Finding a wanted volume per atom among crystals that contain germanium

Target: a volume per atom of 13.7 Å³, within 0.7 Å³. The candidates are 12 crystals that contain germanium. Their volume per atom is calculated one by one with MACE-MPA-0 in MACE. The table below gives the known mean atomic mass of each candidate.

```
candidate     structure  mean atomic mass (u)
Ge3Sb2Te3Se3       C2/m                    98
ZrGeN2           P4/mmm                    48
CdCu2GeTe4          I-4                   103
CoNi3SiGe3           Pm                    60
GeBi2Te2Se2        Pmm2                   129
NbSi2GeO8            Pm                    29
MnFe2NiGe2         P3m1                    62
GeSn              P-6m2                    96
Ir8Si7Ge             R3                   113
Au2HgGeS4         I-42m                    99
Ba3GeO5          I4/mcm                    63
MgIn2GeO6         P-6m2                    42
```

Earlier results cover crystals that contain germanium. In them, a larger volume per atom usually accompanies a higher mean atomic mass. That trend guides which candidate comes next. First candidate: NbSi2GeO8. The calculation gives 9.6 Å³. Too low. The next pick is MgIn2GeO6, whose mean atomic mass is higher, at 42 u. The result is 12.3 Å³. The last two results suggest, on a straight line, a mean atomic mass of about 49 u. The nearest candidate still open is ZrGeN2 (48 u). Its result is 12.3 Å³. This lies below the target. The search moves to a higher mean atomic mass. The candidate is CoNi3SiGe3 (60 u), and it gives 13.1 Å³. This is the crystal sought. The search is complete.